**Finding the biaxial strain in the (010) plane that gives W2GeSnO10 (Pm) the wanted density**

At which biaxial strain in the (010) plane does the density of W2GeSnO10 (Pm) reach 4.557 g/cm³, within 0.010 g/cm³? We answer this with PBE calculations in VASP. The choice is restricted to the settings -0.8, 0, +0.8 and +1.6 %, since runs are possible at these values only.

The search begins at 0 %, with a result of 4.700 g/cm³. So far the value is too high. Since stretching a crystal usually lowers its density, the next run moves to the side that this points to, with +0.8 %, and gives 4.625 g/cm³. A straight line through the last two runs reaches the target at about +1.53 %. The nearest available setting is +1.6 %, which gives 4.552 g/cm³. The result falls within the tolerance, which completes the search in three runs.

All runs mentioned above appear in the table below, arranged in the order in which they were performed.

```
strain (%)  density (g/cm³)
0                     4.700
0.8                   4.625
1.6                   4.552
```